The task is to pick from 13 crystals of space group Cmmm that contain oxygen the one whose band gap comes within 0.1 eV of 2.0 eV. Calculations with PBE in SIESTA 5.4.2 are run for one candidate at a time.

The formation energy of every candidate is already known from earlier calculations, and the values are collected in the following table.

| candidate | formation energy (eV/atom) |
|---|---|
| SiGeSn2O8 | -1.6590 |
| Ta3WO8 | -2.4305 |
| MgZnGe2O4 | -1.3036 |
| W3O8 | -2.0931 |
| Re3MoO12 | -1.8203 |
| ZnGe3O4 | -0.8554 |
| ZrHfO4 | -3.4862 |
| VGaO4 | -2.0584 |
| HfSn3O8 | -1.9688 |
| TiSi2SnO8 | -2.2918 |
| HfSi2SnO8 | -2.3486 |
| Sc2TaNbO8 | -3.1572 |
| BaSr2Sn3O9 | -2.1702 |

For crystals of space group Cmmm that contain oxygen, earlier results indicate that formation energy and band gap mostly run against each other. A higher formation energy tends to mean a smaller value of band gap, and we let this steer the search. Beginning with SiGeSn2O8, we find 0.6 eV. Since the result is too low, we choose Ta3WO8, whose formation energy of -2.4305 eV/atom is lower. The calculation gives 0.0 eV. With Ta3WO8 the value moved the wrong way, which shows that the formation energy is not the only thing that matters. We carry on. Since the result is too low, we choose ZrHfO4, whose formation energy of -3.4862 eV/atom is lower. The calculation gives 3.5 eV. From a linear estimate through the last two results, the target should lie at a formation energy near -3.0338 eV/atom. Of the candidates still open, Sc2TaNbO8 at -3.1572 eV/atom is nearest. It gives 2.1 eV. The result meets the condition, so this is the crystal sought, found after four runs.